# A target density for TiRu (CsCl type): search over the pressure

The density of TiRu (CsCl type) is to be brought to 8.790 g/cm³, within 0.010 g/cm³. The required pressure is found by runs with PBEsol, done in VASP. Calculations can be carried out at 0, 1.5, 3, 4.5 and 6 GPa, and at no other settings.

First, 6 GPa is tried. It gives 8.980 g/cm³. The present value is too high. The side to search is set by a known relation: pressure raises the density. Accordingly 3 GPa is used. It yields 8.874 g/cm³.

A straight line through the last two results points to about 0.6 GPa. The closest available setting, 0 GPa, gives 8.763 g/cm³. The target is bracketed by 0 GPa and 3 GPa. A setting in between, 1.5 GPa, is taken. It gives 8.819 g/cm³. The target of 8.790 g/cm³ is bracketed by 0 GPa and 1.5 GPa. These settings are neighbours, so nothing lies between them. Neither result is within the tolerance. 0 GPa gives the closest value, 8.763 g/cm³. The estimate from a straight line between the two is about 0.7 GPa.